Sought: a crystal, out of 11 crystals that contain niobium, whose Debye temperature is within 10.0 K of 562.2 K. Method: PBEsol. Program: the unnamed code. One candidate per run.

The following table gives the mean atomic mass, known beforehand, for every candidate.

| candidate | structure | mean atomic mass (u) |
|---|---|---|
| HfNbC2 | I4_1/amd | 73.9 |
| NbW2CN2 | Amm2 | 83.4 |
| Zr2TiNbN4 | P-6m2 | 47.4 |
| NbAl2Ru3 | P-3m1 | 75.0 |
| HfNbW2N4 | P3m1 | 86.9 |
| Ta2NbVN4 | Pmm2 | 70.2 |
| TiNbMo2 | F-43m | 83.2 |
| TiNb2CN2 | I4/mmm | 45.6 |
| Ta2Nb3 | R-3m | 128.1 |
| HfNbCN | P3m1 | 74.4 |
| Nb2AsP | Imm2 | 72.9 |

The selection uses a trend seen in earlier results for crystals that contain niobium: a higher mean atomic mass mostly comes with a lower Debye temperature.

1. First, NbAl2Ru3 is calculated, giving 496.1 K.
2. The result is too low. Ta2NbVN4, with a lower mean atomic mass of 70.2 u, follows and gives 701.9 K.
3. Too high. Moving to a higher mean atomic mass, HfNbC2 (73.9 u) is calculated next and gives 647.3 K.
4. The result is too high. HfNbCN, with a higher mean atomic mass of 74.4 u, follows and gives 572.4 K.

Search ended without a match. From the results obtained and the search rule, the wanted crystal should have a mean atomic mass between 74.4 u and 75.0 u. No untried candidate falls in this interval. Closest result: HfNbCN, with 572.4 K.